We search for the pressure that brings the maximum zone-centre phonon frequency without LO shift of Mg4ZnCdO6 (P2/m) to 642 cm⁻¹, with a tolerance of 3 cm⁻¹. Each run uses PBEsol in VASP. Only the settings 0, 4, 8, 12 and 16 GPa are available for runs.

Starting at 0 GPa gives 608 cm⁻¹.

The first result, taken at an end of the range, was too low. This leaves only one direction open. Running with 8 GPa gives 642 cm⁻¹.

The result lies within the tolerance, and the target of 642 cm⁻¹ is met after two runs.